Which of 14 crystals of space group P-6m2 that contain phosphorus has an elastic constant C13 of 106 GPa, within 4 GPa? The elastic constant C13 is calculated for one candidate at a time, with MACE-MPA-0 in MACE.

The mean nearest-neighbour distance of every candidate is known from earlier calculations. It is listed in the following table.

| candidate | mean nearest-neighbour distance (Å) |
|---|---|
| Ta2P3 | 2.35 |
| La4P2O3 | 2.57 |
| Mg2PCl | 2.58 |
| GaSb2P3 | 2.53 |
| La4P2S3 | 2.87 |
| BaPbP | 3.10 |
| Nb2P3 | 2.35 |
| Y4P2S3 | 2.74 |
| InSb2P3 | 2.67 |
| La2FeP2Se | 2.60 |
| Nb2AsP | 2.55 |
| Hf4BiAsP2 | 2.64 |
| Sc2InP3 | 2.68 |
| VCo2MoP4 | 2.28 |

Earlier results for crystals of space group P-6m2 that contain phosphorus suggest a rule. A larger mean nearest-neighbour distance mostly comes with a lower elastic constant C13. Candidates were chosen with this in mind.

1. The first candidate is Mg2PCl. Its elastic constant C13 is 32 GPa.
2. The value is too low. The search moves to a smaller mean nearest-neighbour distance. VCo2MoP4, with 2.28 Å, gives 140 GPa.
3. The result is above the target. So the next candidate has a larger mean nearest-neighbour distance: Ta2P3, at 2.35 Å. It gives 107 GPa.

The crystal meets the condition. The search took three runs.